## Minimum direct gap across crystals that contain selenium: finding a match to the target

Here 11 crystals that contain selenium are screened for a minimum direct gap of 1.03 eV, with a tolerance of 0.07 eV, by calculating one candidate after the other with AM05 in Elk 10.4.9. The geometries used here come from an earlier relaxation with PBEsol. The table below gives the mean atomic mass of each candidate, which is already available.

| candidate | structure | mean atomic mass (u) |
|---|---|---|
| ZnSe | zinc blende | 72.2 |
| CeSeO | half-Heusler | 78.4 |
| Cd2TeSe | P-4m2 | 107.8 |
| ZnHgSeS | P3m1 | 94.3 |
| Pb3SeS2 | Immm | 127.4 |
| Sc2SeO2 | I4/mmm | 40.2 |
| MgZnSeS | P3m1 | 50.2 |
| ZnCd3SeS3 | R3m | 72.2 |
| ZnSe | P6_3mc | 72.2 |
| Sr3CaSe4 | Pm-3m | 77.4 |
| BeCd3SeS3 | R3m | 65.2 |

In earlier results for crystals that contain selenium, those with a higher mean atomic mass have mostly had a smaller minimum direct gap, and this guides the choice here.

1. For the first candidate, ZnSe (P6_3mc), the calculated minimum direct gap is 1.35 eV.
2. That is too high, so the next candidate should have a mean atomic mass that is higher: CeSeO, with 78.4 u. It gives 1.07 eV.

This is the one we were after, which ends the search after two runs.